Which biaxial strain in its plane gives HfSn2Se6 (single layer) an electron affinity of 5.18 eV, within 0.01 eV? Calculations with revPBE in SIESTA 5.4.2 will tell us. These calculations start from structures relaxed earlier with another method, namely PBEsol. Our options for the calculation are -0.75, 0, +0.75 and +1.5 %. Any answer has to be one of these.

Our first run is at 0 %, and it returns 5.24 eV. The result is too high. To find out which way to go, we need a second point, taken at +0.75 %, and it comes out at 5.28 eV.

A straight line through the last two runs hits the target at about −1.13 %. The nearest available setting is −0.75 %, and there we get 5.19 eV. Close enough to 5.18 eV, and the search ends after three runs.

Here are all the runs from above, listed in the order they were done.

| strain (%) | electron affinity (eV) |
|---|---|
| 0 | 5.24 |
| 0.75 | 5.28 |
| −0.75 | 5.19 |